The question is at which strain along [110] under uniaxial stress the mean nearest-neighbour distance of TiO2 (I4_1/amd) comes to 1.9341 Å to within 0.0008 Å. It is answered by calculations with SCAN in VASP. The protocol allows calculations at -2, -1, 0, +1 and +2 % and at no intermediate or further settings.

An initial run at +2 % returns 1.9422 Å. At this stage the result is too high, and stretching a crystal usually moves its atoms apart. Setting +1 % is therefore run next. It gives 1.9382 Å. Drawing a straight line through the two latest results puts the target near 0.0 %, so the next run is at 0 %. It gives 1.9339 Å. This meets the target of 1.9341 Å within the tolerance, and the search stops here.